**Finding the biaxial strain in its plane that gives HfS2 (single layer) a chosen electron affinity**

My aim was to find the biaxial strain in its plane for which the electron affinity of HfS2 (single layer) comes to 5.005 eV with an accuracy of 0.007 eV. I did this with PBE in VASP 6.6.1. My calculations are limited to the settings 0, +0.75, +1.5 and +2.25 %.

I started at 0 % and got 5.090 eV. I began with the extreme setting, but the value it gave was too high. All remaining settings lay on one side of it. With +0.75 % I obtained 5.057 eV. From a linear estimate based on the last two runs, the target should be at about +1.93 %. I ran the closest available setting, +2.25 %, and got 4.990 eV. The target lay between the results at +0.75 % and +2.25 %, so I tried +1.5 %, which lies between them. It gave 5.023 eV. I found no setting that works. The neighbouring settings +1.5 % and +2.25 % give results on either side of 5.005 eV, yet both are outside the tolerance. Of the two, +2.25 % comes closest with 4.990 eV, and a linear estimate puts the target at about +1.91 %.